Calculations with PET-OMAD-S, run in UPET 0.3.1, are used here to find the biaxial strain in the (001) plane that brings the volume per atom of Si2GeN4 (P2_1/m) to 10.938 Å³ within 0.020 Å³. Here the choice is restricted: a run can be set up at -3, -2, -1 and 0 %, but nowhere else.

The search opens at 0 %, with a result of 11.087 Å³.

The result so far is too high, and physics points the way: stretching a crystal usually gives it more volume. Moving accordingly to -2 % gives 10.810 Å³.

A linear estimate puts the target at about -1.1 %. With -1 % as the closest available setting, the calculation returns 10.950 Å³.

With that, the target of 10.938 Å³ is met within the tolerance after three runs.

The table below lists every run described above, in the order in which it was made.

| strain (%) | volume per atom (Å³) |
|---|---|
| 0 | 11.087 |
| -2 | 10.810 |
| -1 | 10.950 |